Finding the pressure that gives W4MoC5 (Cm) a target lattice parameter c

We determine the pressure at which W4MoC5 (Cm) has a lattice parameter c of 9.85 Å. The tolerance is 0.01 Å. Calculations use PBEsol as implemented in VASP. Calculations are available only at 0, 5, 10 and 20 GPa.

We start at 10 GPa. This gives 9.78 Å. The result to date is too low. The next step follows from the fact that pressure usually shortens the lattice parameters. Setting 5 GPa gives 9.82 Å.

A linear estimate from the last two runs points to about 1.3 GPa. We run the closest available setting, 0 GPa. This yields 9.85 Å. The search is complete after three runs, as this result lies within the tolerance.